## YAlO3 (Imma): strain along [100] under uniaxial stress required for a target volume per atom

The aim is the strain along [100] under uniaxial stress that brings the volume per atom of YAlO3 (Imma) to 9.99 Å³, within 0.01 Å³. Calculations with PBEsol in VASP 6.6.1 answer this. Calculations are available only at -2.25, -1.5, -0.75 and 0 %.

At 0 %, the first run yields 10.07 Å³. Because stretching a crystal usually gives it more volume, a value that is too high calls for -1.5 %. This gives 9.99 Å³. At -1.5 %, the result of 9.99 Å³ meets the target. The search took two runs.